We search for the biaxial strain in the (010) plane that brings the in-plane stress of Y2SiGeO7 (Cm) to 2.0 GPa ± 0.2 GPa, using PBE in VASP. Runs are restricted to -1, -0.5, +0.5 and +1 %, with no intermediate settings possible.

The first run, at -0.5 %, gives -1.0 GPa.

The search moves to +0.5 %, because the value is too low and more stretching needs more tensile stress. The result there is 1.1 GPa.

A linear estimate from the last two points gives about +0.93 %. The closest setting available, +1 %, gives 2.1 GPa.

With the result this close to 2.0 GPa, within the tolerance, no further runs are needed. The search took three runs.